## Selecting among crystals that contain barium by transverse speed of sound

The search looks among 9 crystals that contain barium for one with a transverse speed of sound of 2.2 km/s, within 0.1 km/s. Candidates are calculated one by one with PET-OMAD-S in UPET. The following values of mean nearest-neighbour distance come from earlier calculations on the candidates.

```
candidate	structure	mean nearest-neighbour distance (Å)
BaSr3Te4	Pm-3m	3.3508
Ba2RuH6	Fm-3m	1.9668
BaSr3Br2N2	Pm	2.7665
BaAlGa	P-6m2	2.9132
BaAgTeF	P4/nmm	2.7559
BaSiF6	R-3m	1.8417
BaCd	CsCl type	3.5957
Ba3Zn2Cd	P-3m1	3.4854
BaMg2N2	P2/m	2.1915
```

Among crystals that contain barium, a larger mean nearest-neighbour distance has mostly gone with a lower transverse speed of sound in earlier results. The search uses this to pick the next candidate.

The first candidate is Ba3Zn2Cd, with a transverse speed of sound of 1.6 km/s. This is too low, so a crystal with a smaller mean nearest-neighbour distance is next: BaSr3Br2N2, at 2.7665 Å. It gives 2.3 km/s. This crystal meets the target of 2.2 km/s, so the search stops here.